### Finding the thickness of a film with (100) faces that gives AlInP2 (P-4m2) the wanted minimum direct gap

This memo tracks a search on AlInP2 (P-4m2). The thickness of a film with (100) faces is varied until the minimum direct gap is 1.476 eV within 0.002 eV. All runs use optB86b-vdW in VASP. The input structures had already been relaxed using r2SCAN. Results can be obtained only for 6, 10, 14 and 18 Å.

Run 1 at 6 Å gives 0.770 eV. The first run used a setting at the end of the range. Its result was too low. Only settings on one side remain. The next run uses 10 Å. It gives 1.401 eV. The step was too small. Going further, to 18 Å, gives 1.481 eV. Bracket: 10 Å to 18 Å. Next setting inside the bracket: 14 Å. Result: 1.475 eV. That meets the target of 1.476 eV within the tolerance. No further runs are needed.

The table gives every run described above, in order of execution.

\begin{tabular}{lr}
\hline
thickness (Å) & minimum direct gap (eV) \\
\hline
6 & 0.770 \\
10 & 1.401 \\
18 & 1.481 \\
14 & 1.475 \\
\hline
\end{tabular}